## NaTlO2 (R-3m): finding the biaxial strain in the (0001) plane that gives a chosen mean nearest-neighbour distance

Which biaxial strain in the (0001) plane brings the mean nearest-neighbour distance of NaTlO2 (R-3m) to 2.320 Å, within 0.001 Å? Calculations with PBEsol+D3(BJ), carried out in SIESTA 5.4.2, settle this. Only the settings -3, -2, -1 and 0 % can be computed.

The first run, at 0 %, gives 2.337 Å.

The current value is too high. Since stretching a crystal usually moves its atoms apart, the setting should move accordingly. The next run uses −2 %. Its value is 2.320 Å. With this result the target is met within the tolerance. In total the search took two runs.